The strain along [001] under uniaxial stress is sought at which Si3Ge3N8 (Pm) has a volume per atom of 11.556 Å³, with a tolerance of 0.005 Å³. Calculations with PBEsol in GPAW 26.7.0 decide the question. Runs can be performed at -1, -0.5, 0, +0.5 and +1 %, and at no other setting.

The search begins at 0 %, where the value obtained is 11.529 Å³.

Present result: too low. Relevant relation: stretching a crystal usually gives it more volume. Next setting: +0.5 %. Result at +0.5 %: 11.553 Å³.

With this result the target of 11.556 Å³ is reached within the tolerance, and the search stops.